### Finding the biaxial strain in the (0001) plane that gives Sr3Co2O6 (R-3c) a target mean nearest-neighbour distance

Target: a mean nearest-neighbour distance of 2.0653 Å for Sr3Co2O6 (R-3c), within 0.0005 Å. I vary the biaxial strain in the (0001) plane and calculate with PBEsol, using VASP. My choice is limited to -1.5, -1, -0.5 and 0 %.

At -0.5 % the result is 2.0726 Å.

The value so far is too high. Since stretching a crystal usually moves its atoms apart, I moved to -1.5 %, which gave 2.0656 Å. Done. -1.5 % gives 2.0656 Å, close enough to 2.0653 Å.